### Screening crystals of space group F-43m that contain sulfur for a wanted volume per atom

Goal: among 15 crystals of space group F-43m that contain sulfur, find one with a volume per atom of 22.6 Å³ (tolerance 0.4 Å³). Each candidate is calculated separately in VASP 6.6.1 at the PBEsol level.

Already available for all candidates is the mean atomic mass:

```
candidate  mean atomic mass (u)
In5AgS8                    67.0
NaIn5S8                    61.0
MgSc4ZnS8                  37.6
MgZnAl4S8                  32.4
TaTeS                     113.5
Fe3S4                      42.3
Cd8Te6SeS                 111.0
MgIn4CuS8                  57.4
MnCr4FeS8                  41.1
Cr4CdFeS8                  45.2
ScBSF4                     23.4
Co5CuS8                    43.9
HgSO4                      49.4
ZnCr4FeS8                  41.8
Mn4FeCuS8                  42.5
```

Earlier results for crystals of space group F-43m that contain sulfur show that those with a higher mean atomic mass mostly have a larger volume per atom. This guides the choice.

Starting with MnCr4FeS8, the volume per atom comes out at 17.2 Å³.

The result is below target. Next comes In5AgS8, whose mean atomic mass is higher at 67.0 u, and it gives 22.6 Å³.

Match found. The search ends with this crystal.